# Cohesive energy across crystals that contain gallium: finding a crystal with a set value

The task is to find, among 9 crystals that contain gallium, a crystal whose cohesive energy is 3.51 eV/atom within 0.04 eV/atom. Each candidate is computed in turn with PBEsol in VASP. Structural relaxation was not part of these runs: it had been done before with r2SCAN.

We start from the mean atomic mass, which is known for all candidates:

| candidate | mean atomic mass (u) |
|---|---|
| GaAlN2 (Pmc2_1) | 31 |
| GaAgSe2 (P-4m2) | 84 |
| AgGaS2 (P3m1) | 60 |
| GaSb (zinc blende) | 96 |
| GaP (zinc blende) | 50 |
| GaAs (wurtzite) | 72 |
| GaAgO2 (P3m1) | 52 |
| Be2GaCuS4 (I-42m) | 35 |
| GaP (wurtzite) | 50 |

To guide the choice, we use a trend from earlier results for crystals that contain gallium: those with a higher mean atomic mass mostly have a lower cohesive energy. The first candidate is GaP (wurtzite), whose cohesive energy comes out as 3.88 eV/atom. To bring the result down, the search picks a crystal with a higher mean atomic mass: GaAgO2 (52 u). It gives 4.44 eV/atom. Against the rule of thumb, the result for GaAgO2 moved away from the target, so mean atomic mass is not all that counts. The search continues. To bring the value down, GaAgSe2 is calculated (mean atomic mass 84 u, higher): 3.41 eV/atom. To bring the value up, the next candidate has a lower mean atomic mass: GaAs (72 u). It returns 3.54 eV/atom. That result matches the target of 3.51 eV/atom, and the search stops after four runs.